Setting the lattice parameter c of TaP (I4_1md) by varying the share of Ta replaced by Nb

Calculations with PET-MAD-S 1.6 in UPET are used to find the share of Ta replaced by Nb at which TaP (I4_1md) has a lattice parameter c of 11.374 Å, to within 0.003 Å. Calculations are available for 0, 5.56, 10 and 25 % only.

At 5.56 %, the first run yields 11.332 Å.

With the value too low and only one run available, the direction is unknown. A second run is therefore made at 10 %, giving 11.342 Å.

The target is estimated at about 24.2 % by a straight line through the last two points. A run at 25 %, the nearest available setting, gives 11.374 Å.

This is within the tolerance, and the search is ended.